## Finding the biaxial strain in the (001) plane that gives Na3ClO (Pm-3m) the wanted static permittivity

We want to find the biaxial strain in the (001) plane that brings the static permittivity of Na3ClO (Pm-3m) to 16.93, within 0.30. The static permittivity is calculated with LDA, using VASP 6.6.1. Runs are possible at -2, -1, 0, +1 and +2 % and at no other setting.

The search begins at -2 %. The result is 13.38.

The starting setting sat at the edge of what is available, and the value it produced is too low. That leaves only settings on one side. Running -1 % next gives 14.14.

From the last two runs, a linear estimate places the target near +2.7 %. The run at +2 %, the nearest available setting, gives 18.87.

The straight line through the last two points crosses the target at about +0.8 %. Running at +1 %, the closest available setting, gives 16.90.

This meets the tolerance, and no further runs are needed.